Calculations with PET-OMat-S in UPET were used to determine at which biaxial strain in the (0001) plane the strain normal to the plane of ScVAs2 (R-3m) came to −0.88 %, within 0.20 %. The calculations were restricted to the settings -1.6, -0.8, +0.8 and +1.6 %, and no other values were accessible.

The first run, at −1.6 %, gave 1.57 %.

At this stage the result was too high. It is known that a crystal that is stretched in a plane usually gets thinner across it, so the search moved to −0.8 %. There the value was 0.81 %.

Drawing a straight line through the last two results placed the target near +0.98 %. The closest setting available was +0.8 %, and it gave −0.85 %.

The search was therefore finished, having reached −0.88 % within the tolerance.

All runs described above are listed below in the order in which they were carried out.

| strain (%) | normal strain (%) |
|---|---|
| −1.6 | 1.57 |
| −0.8 | 0.81 |
| 0.8 | −0.85 |